## GaAlAs2 (R3m): the pressure required for a given lattice parameter a

The question was at which pressure the lattice parameter a of GaAlAs2 (R3m) reaches 4.001 Å, within 0.002 Å. It was answered by calculations with r2SCAN in GPAW. The settings at which runs are possible are limited to 0, 0.5, 1, 1.5 and 2 GPa.

The first run, at 0 GPa, gave 4.018 Å.

So far the value is too high. The next setting, 1 GPa, was picked on the side indicated by the fact that pressure usually shortens the lattice parameters, and it gave 4.001 Å.

This lies within the tolerance, and the search was stopped after two runs.